At which share of Hf replaced by Zr does the lattice parameter a of Hf4Nb2C3N3 (Pm) come to 5.6093 Å, within 0.0030 Å? This is determined from PBE calculations carried out in CP2K 2026.2. The set of settings at which runs are possible is limited to 0, 25, 50, 75 and 100 %.

The search begins at 50 %, where the value is 5.6305 Å. This exceeds the target. To establish which way the value changes, a second run is made at 75 %, with the result 5.6399 Å. The value moved away from the target. Reversing direction, the run at 25 % gives 5.6105 Å. The target, 5.6093 Å, is thus reached within the tolerance after three runs.